## Search over pressure for a chosen change in volume per atom of CaCu2Si2 (I4/mmm)

Runs with LDA in VASP are used to find the pressure at which CaCu2Si2 (I4/mmm) reaches a change in volume per atom of −1.797 %. A deviation of up to 0.200 % is accepted. Calculations are available only at 2, 4, 6 and 8 GPa.

The starting point is 4 GPa. There the value is −3.324 %. This is below the target. A second point is needed to see the trend. At 8 GPa the value is −6.166 %.

A linear estimate from the last two runs puts the target near 1.9 GPa. The closest setting that can be used is 2 GPa. The run there gives −1.750 %. This value is close enough to the target. The search is complete.